Using SIESTA 5.4.2 with LDA, the ionisation energy is calculated for candidates from 15 films that contain oxygen, one at a time, until one reaches 6.677 eV within 0.100 eV. Each structure had already been relaxed with PBE, and these calculations were performed on the resulting geometries. Earlier calculations give the following values of band gap for the candidates.

```
candidate	crystal structure	film	band gap (eV)
In2Ge2O7(110)	C2/m	16.0 Å	1.258
SiO2(0001)	P3_221	5.5 Å	3.484
Ta2O5(010)	Pmmn	13.1 Å	0.934
LiNbO3(11-20)	R3c	7.8 Å	2.924
Y2Al2SO5(11-20)	–	11 Å, S at the surface	3.019
MgZnO2(11-20)	R-3m	6.1 Å	1.059
Si2N2O(010)	Cmc2_1	5.5 Å	2.489
ZrSiO4(001)	I4_1/a	10.6 Å	3.865
YTaO4(010)	P2/c	16.6 Å	3.985
Ag2SO4(001)	Fddd	9.2 Å	1.417
ZrO2(010)	Pca2_1	10.2 Å	3.096
Al2O3(0001)	R-3c	8.7 Å	4.806
YZnAsO(100)	P4/nmm	5.9 Å	0.456
Ga2Ge2O7(001)	C2/c	9.3 Å	2.642
ScAlO3(001)	Pnma	5.0 Å	3.221
```

Among films that contain oxygen, a larger band gap has mostly gone with a higher ionisation energy in earlier results. This trend is used to choose which candidate to try. YZnAsO(100) is taken first, and its ionisation energy is 3.572 eV. This is too low, so a crystal with a larger band gap comes next: SiO2(0001), whose band gap is 3.484 eV. It gives 8.603 eV. A straight line through the two most recent results gives an estimated band gap of 2.325 eV for the target. Si2N2O(010), whose band gap of 2.489 eV is the nearest available, gives 6.647 eV. With this the search is complete after three runs: this is the crystal required.